Picking from films that contain tellurium a crystal with the right ionisation energy

The question was which of 11 films that contain tellurium has an ionisation energy of 5.65 eV, to within 0.09 eV. I calculated the ionisation energy for one candidate at a time with HSE06@PBE in GPAW. Bear in mind that the structures were relaxed with a different method, PBEsol, before these runs.

The table below gives the band gap for each candidate, taken from earlier calculations.

| candidate | crystal structure | film | band gap (eV) |
|---|---|---|---|
| Ge3Te2S(010) | Cm | 4.0 Å | 1.16 |
| MgZnTe2(11-20) | R3m | 11.0 Å | 2.74 |
| SnPbTe2(110) | – | 10 Å, Sn at the surface | 0.49 |
| Pb5TeS4(110) | I4/m | 13.4 Å | 1.28 |
| Zn2Te3O8(001) | C2/c | 17.3 Å | 4.82 |
| Zn3Te2S(11-20) | P3m1 | 6.2 Å | 2.54 |
| SnPb2TeSe2(010) | Imm2 | 9.3 Å | 0.73 |
| MgCdTeS(11-20) | P3m1 | 8.6 Å | 2.69 |
| SrTe(110) | rock salt | 11.7 Å | 2.17 |
| RbAuTe(001) | Pmma | 21.6 Å | 1.35 |
| KAlTe2(101) | I4/mcm | 10.7 Å | 2.65 |

For films that contain tellurium, previous results suggest that where the band gap is larger, the ionisation energy is mostly higher too. I let that guide the search. First up was MgCdTeS(11-20), at 6.34 eV. Since the result is above the target, I picked SrTe(110), whose band gap is smaller, at 2.17 eV. It came out at 4.49 eV. Fitting a straight line to the last two results gives a band gap of 2.50 eV or so for the target. Among the rest, Zn3Te2S(11-20) is closest at 2.54 eV, and its value came to 5.99 eV. No luck, I'm sorry to say. The search is done, and whilst the results and the guiding rule suggest a band gap somewhere from 2.17 eV to 2.54 eV, there isn't an untried candidate within those bounds. Of everything tested, Zn3Te2S(11-20) came nearest, at 5.99 eV.